To find the strain along [100] under uniaxial stress at which CrPdSeO (Cm) attains a maximum atomic spin moment of 1.908 μB, within 0.005 μB, we performed a series of LDA calculations with VASP 6.6.1. Since runs are possible only at -1.5, 0, +1.5 and +3 %, the answer is restricted to these values.

At 0 %, the initial run gives 1.945 μB.
As this exceeds the target and the direction of the dependence was not yet known, we made a second run at +1.5 % and obtained 1.977 μB.
A straight line through the last two results reaches the target at about −1.7 %. The nearest available setting is −1.5 %, which gives 1.909 μB.
The result is thus within the tolerance, and the search concluded after three runs in total.